For MnFe6Co (Pmm2), the change in volume per atom depends on pressure. The aim is a value of −3.6 %, within 0.2 %. The calculations are done with CHGNet 0.3.0 in the chgnet package. The settings at which a calculation may be performed are restricted to 4, 8, 12 and 16 GPa.

A first calculation at 8 GPa gives −3.9 %. This is too low. One run does not show which way to go. So the second run is at 4 GPa. It gives −3.1 %. The available settings cannot reach −3.6 %. The target lies between the results of the neighbours 4 GPa and 8 GPa. Each result is outside the tolerance. The nearer one belongs to 8 GPa: −3.9 %. On a straight line, the target would be reached at about 6.5 GPa.